The task: find the biaxial strain in the (001) plane at which the volume per atom of GaAl3N4 (Pm-3m) comes to 8.98 Å³, within 0.02 Å³. The runs use PBE in Quantum ESPRESSO. The choice of settings is fixed. Calculations can be done at 0, +0.75, +1.5 and +2.25 %, and at no other values.

At 0 %, the first run gives 8.78 Å³.

We know that stretching a crystal usually gives it more volume. The current value is too low. This points to +1.5 % as the next setting. The result is 8.93 Å³.

Next comes a linear estimate. The last two runs point to about +2.00 %. At +2.25 %, the closest setting, the result is 9.02 Å³.

No setting meets the tolerance. The target of 8.98 Å³ lies between the results for +1.5 % and +2.25 %, which are neighbours. Neither is close enough. The closest is +2.25 %, with 9.02 Å³. A straight line between the two results reaches the target at about +1.92 %.

Below, the same runs are shown as a table, from first to last.

```
strain (%)	volume per atom (Å³)
0	8.78
1.5	8.93
2.25	9.02
```